### Adjusting share of O replaced by F to reach a target lattice parameter a in MgO (rock salt)

To find the share of O replaced by F at which MgO (rock salt) has a lattice parameter a of 4.3409 Å within 0.0040 Å, runs at several settings are calculated with PET-OMat-S in UPET. Calculations are available only at 0, 3.7, 6.25 and 12.5 %.

The first run, at 6.25 %, gives 4.3017 Å.

The value is too low, and a single run does not tell which direction to take, so a second run follows at 12.5 %, giving 4.3399 Å. The result is within the tolerance, and with that the search is complete after two runs.